The question addressed is which of 13 crystals that contain scandium reaches a density of 7.5 g/cm³, within 0.2 g/cm³. The density is obtained candidate by candidate from MACE-MPA-0 calculations in MACE.

The candidates are listed below together with their mean atomic mass, which is known beforehand.

| candidate | structure | mean atomic mass (u) |
|---|---|---|
| Sc2ZrAs2S2 | Pmmm | 56.44 |
| Sc2AlAg5 | R-3m | 82.03 |
| Sc2CdPbO6 | P-6m2 | 50.55 |
| ScGaO3 | R3 | 32.54 |
| Sc3Al3In2N8 | Cm | 34.84 |
| Sc4Pd3PtSb4 | P-43m | 98.43 |
| ScAl3Cd2O8 | R-3m | 34.19 |
| ScAl2InN4 | P3m1 | 33.72 |
| ScGa3O6 | P-3m1 | 35.01 |
| Y3Sc2AlN6 | C2/m | 38.97 |
| ScAl2N3 | P6_3mc | 23.49 |
| Ba2ScNbS6 | Fm-3m | 60.49 |
| KScO2 | R-3m | 29.01 |

The choice of candidates is guided by earlier results for crystals that contain scandium, in which a higher mean atomic mass mostly accompanies a higher density. ScAl3Cd2O8 is calculated first. Its density is 5.0 g/cm³. The value is below the target. A higher mean atomic mass is therefore sought, and Sc2AlAg5 (82.03 u) is calculated next, giving 7.4 g/cm³. This crystal therefore meets the target of 7.5 g/cm³, and the search concludes after two runs.